Locating the share of W replaced by Mo at which W2SeS3 (single layer) attains a given electron affinity

The aim here is to find the share of W replaced by Mo for which W2SeS3 (single layer) has an electron affinity of 3.90 eV, within 0.02 eV, using PBE calculations in CP2K. Runs are limited to 0, 25, 50, 75 and 100 %, and no intermediate settings are available.

At 100 %, the starting point, the result is 4.17 eV. A value that is too high at the outermost setting leaves only one direction for the search. The next run therefore used 75 %, and the value obtained was 4.09 eV.

A straight line through the last two runs reaches the target at about 16 %. The nearest available setting is 25 %, which gives 3.90 eV. The result is within the tolerance of the target value, so no further runs are needed.

For reference, every run discussed so far is summarised below, in the order in which it was made.

```
share replaced (%)  electron affinity (eV)
100                                   4.17
75                                    4.09
25                                    3.90
```